For AlGa2BAs4 (P3m1) we seek the strain along [1-100] under uniaxial stress that brings its volume per atom to 20.119 Å³, allowing a tolerance of 0.020 Å³. The calculations are run with PET-OMAD-S in UPET. The calculations can be carried out only at the following settings: -4.5, -3, -1.5 and 0 %.

The opening run is made at 0 %, and it returns 20.430 Å³. Our value is too high at this stage. Since stretching a crystal usually gives it more volume, the next setting to try is −1.5 %, and it gives 20.275 Å³. A linear estimate from the last two runs puts the target at roughly −3.0 %. The nearest setting we can use is −3 %, and there the result is 20.120 Å³. This meets the target of 20.119 Å³ within the tolerance, and the search ends after three runs.